The task is to find, among 15 crystals of space group Cmmm, a crystal whose Young's modulus is 121.42 GPa to within 6.00 GPa. Each candidate is calculated in turn with SevenNet-l3i5, using SevenNet.

The following table shows the mean nearest-neighbour distance for each candidate, as obtained in earlier calculations.

```
candidate	mean nearest-neighbour distance (Å)
TaInS2O2	2.17
TaNb3O8	2.02
NbAsO4	2.03
LaZn2Pt3	2.73
HfTi2TaO8	2.01
TaNbO4	2.03
NbBiO4	2.07
MnAl4Co2Ni	2.48
SiTeO4	1.86
Cu5AgPt2	2.63
LuGaB4	1.97
TiNb3Ru4	2.68
AlCu2Pt	2.58
LuYMgGe2	2.75
Ti3CrC2N2	2.10
```

The choice of candidates is guided by earlier results for crystals of space group Cmmm, in which a larger mean nearest-neighbour distance mostly comes with a lower Young's modulus. Our first choice is Ti3CrC2N2. Its Young's modulus is 374.97 GPa. Too high. A crystal with a larger mean nearest-neighbour distance should bring us closer, so we try LuYMgGe2 with 2.75 Å, which gives 88.38 GPa. From the last two results, a linear estimate gives a mean nearest-neighbour distance of roughly 2.68 Å. Among the candidates left, TiNb3Ru4 is nearest with 2.68 Å. The result is 88.58 GPa. Since we are below the target, the next candidate should have a smaller mean nearest-neighbour distance. We choose AlCu2Pt, whose mean nearest-neighbour distance is 2.58 Å, and get 122.56 GPa. AlCu2Pt meets the target of 121.42 GPa with 122.56 GPa, after four runs.